This search looks for the pressure that gives SiC (wurtzite) a density of 3.49 g/cm³, within 0.01 g/cm³. All runs use SCAN in VASP 6.6.1. Runs can only be done at the following settings: 0, 5, 10 and 20 GPa.

The first run, at 0 GPa, gives 3.23 g/cm³. We know that pressure raises the density. With the current value too low, that points toward 5 GPa, which comes out at 3.30 g/cm³.

From a straight line through the last two points, the target should be at roughly 18.6 GPa. At 20 GPa, the nearest setting, we get 3.49 g/cm³. With that, the result is inside the tolerance and no further runs are needed.